**Data on CaF2 (fluorite): band gap versus share of F replaced by Cl**

The search described below seeks the share of F replaced by Cl at which CaF2 (fluorite) has a band gap of 5.326 eV, within 0.100 eV, with every run done with PBEsol in VASP. Runs are available at 0, 12.5, 62.5, 75 and 100 % and at no other settings, which means the setting in question can only be one of these.

The search begins at 62.5 %, where the result is 5.102 eV. Being too low, this value calls for a second run to settle the direction, made at 0 % and giving 7.204 eV. Since the results at 0 % and 62.5 % bracket the target, 12.5 %, which lies between them, is tried next. It gives 5.651 eV. Although 5.326 eV falls between the results of the adjacent settings 12.5 % and 62.5 %, neither lies within the tolerance, so the search ends without a match. The best available setting is 62.5 %, giving 5.102 eV, and interpolating linearly between the two results gives about 42 %.